Searching films with (100) faces that contain chlorine for a target ionisation energy

Target: an ionisation energy of 6.49 eV, within 0.08 eV. Candidates: 9 films with (100) faces that contain chlorine. Method: HSE06@PBE in GPAW 26.7.0, one candidate per run. Before these calculations, all structures had been relaxed with PBEsol. For each candidate, the band gap from earlier calculations is as follows:

| candidate | crystal structure | film | band gap (eV) |
|---|---|---|---|
| Mg3H2Br2Cl2(100) | – | 7 Å, Br at the surface | 5.36 |
| BaHCl(100) | P4/nmm | 8.7 Å | 4.63 |
| BaCaH2Cl2(100) | – | 9 Å, Ca at the surface | 5.15 |
| Na5Br2Cl3(100) | C2/m | 13.6 Å | 5.63 |
| Mg3H2Cl4(100) | I4/mmm | 7.3 Å | 5.68 |
| Al2Ga2P3Cl3(100) | C2 | 20.5 Å | 1.95 |
| Na2MgCl4(100) | Pbam | 6.9 Å | 5.31 |
| RbGeCl3(100) | P2_1/m | 10.9 Å | 4.72 |
| Al2Ga2P2NCl3(100) | – | 10 Å, N at the surface | 3.03 |

For films with (100) faces that contain chlorine, earlier results show band gap and ionisation energy mostly rising together. A larger band gap therefore points to a higher ionisation energy.

First calculated is Na2MgCl4(100): 7.96 eV.

Too high, so the search moves to a smaller band gap and takes BaHCl(100) (4.63 eV), which yields 5.57 eV.

A straight line through the last two results puts the target at a band gap of about 4.89 eV. Of the remaining candidates, RbGeCl3(100) comes nearest, at 4.72 eV, and gives 6.54 eV.

This crystal fits the target, and no further candidates are needed.